### Screening crystals that contain niobium for a target bulk modulus

The task here is to pick out, from 8 crystals that contain niobium, one with a bulk modulus of 191.13 GPa to within 3.00 GPa. The bulk modulus is calculated one crystal after another, using PET-OMat-S in UPET.

The table lists the mean nearest-neighbour distance of each candidate, known from previous calculations.

```
candidate      structure  mean nearest-neighbour distance (Å)
TiNbAl2Cu4          Pmm2                                2.661
NbCo4W             F-43m                                2.489
Ta3Nb5C8            P3m1                                2.275
TaNb2P3             Imm2                                2.543
Hf2NbCN2            Imm2                                2.240
HfTa4NbC4           C2/m                                2.198
TaNb3C2N2             Cm                                2.112
Zr2Hf2Nb2C3N3         Pm                                2.247
```

Among crystals that contain niobium, a larger mean nearest-neighbour distance has mostly gone with a lower bulk modulus in earlier results, so the search uses that as a guide. Candidate 1 is NbCo4W, with a bulk modulus of 226.85 GPa. The result is above the target, so the next candidate should have a larger mean nearest-neighbour distance. TiNbAl2Cu4 has 2.661 Å and comes out at 126.34 GPa. A straight line through the last two results puts the target at a mean nearest-neighbour distance of about 2.550 Å. Among the remaining candidates, TaNb2P3 comes nearest, at 2.543 Å. It gives 189.75 GPa. That matches the target of 191.13 GPa, and the search is done after three runs.